## Search for a target degree of spin polarisation near the Fermi level among elemental crystals

Which of 10 elemental crystals has a degree of spin polarisation near the Fermi level of 33.52 %, within 2.00 %? To answer this, the degree of spin polarisation near the Fermi level is computed for each candidate in turn, with r2SCAN in the unnamed plane-wave code.

The volume per atom of each candidate, known from earlier calculations, is listed in the following table.

| candidate | volume per atom (Å³) |
|---|---|
| Co (fcc) | 10.9 |
| Co (hcp) | 10.6 |
| Ni (R-3m) | 10.6 |
| Co (bcc) | 11.0 |
| Rh (bcc) | 14.3 |
| Ni (hcp) | 10.5 |
| Fe (bcc) | 11.7 |
| Ir (bcc) | 14.8 |
| Ni (fcc) | 10.5 |
| Co (Fd-3m) | 11.3 |

In selecting candidates, use was made of the observation that elemental crystals with a larger volume per atom mostly have a lower degree of spin polarisation near the Fermi level, according to earlier results.

The first calculation, for Ni (R-3m), yields a degree of spin polarisation near the Fermi level of 72.96 %. Since the result is too high, Rh is chosen next for its larger volume per atom of 14.3 Å³. Its calculated value is 33.59 %. Its value lies within the tolerance, and it is thus the crystal sought.